**Finding the biaxial strain in the (001) plane that gives PbF2 (fluorite) a target density**

At which biaxial strain in the (001) plane does the density of PbF2 (fluorite) come to 7.47 g/cm³, within 0.02 g/cm³? To answer this, PBE calculations are run in Quantum ESPRESSO at several settings. Runs are available only at the following settings: -2.4, -1.2, 0, +1.2 and +2.4 %.

Starting at -2.4 %, the calculation returns 7.76 g/cm³. The current result is too high. Since stretching a crystal usually lowers its density, the next setting is chosen on the side that corrects this, which is -1.2 %. It gives 7.66 g/cm³. The last two results define a straight line that reaches the target at about +1.1 %. Since the closest setting available is +1.2 %, the next run uses it and gives 7.47 g/cm³. With this result inside the tolerance, the workflow stops, having used three runs in total.